## How I found the share of Si replaced by Sn for a chosen Poisson's ratio in Mg2Si (antifluorite)

Here the goal is a Poisson's ratio of 0.2382 for Mg2Si (antifluorite), to within 0.0030, by adjusting the share of Si replaced by Sn. I did the calculations with PBEsol in VASP. For this I'm restricted to runs at 0, 25, 50 and 75 %.

I started at 25 % and got 0.2051. That falls short of the target. With only one run the direction is unknown, so I checked 0 %, which gives 0.1758. The straight line through the last two results hits the target around 53 %. The closest setting is 50 %, and that gives 0.2226. A linear estimate from the last two runs gives roughly 67 %, so the next run was at 75 %, the closest I can do, with 0.2392. Since this is within the tolerance, I ended the search here.